Longitudinal speed of sound of SrCl2 (fluorite) as a function of share of Sr replaced by Ba

Calculations with PBEsol in VASP were used to find the share of Sr replaced by Ba giving SrCl2 (fluorite) a longitudinal speed of sound of 3.97 km/s, within 0.03 km/s. Only the settings 0, 25, 50, 75 and 100 % were available for the runs.

The first run, at 75 %, gave 3.84 km/s. The result fell short of the target, but a single run gave no direction. A second run at 50 % gave 3.96 km/s. With this the target was reached within the tolerance. The search took two runs in total.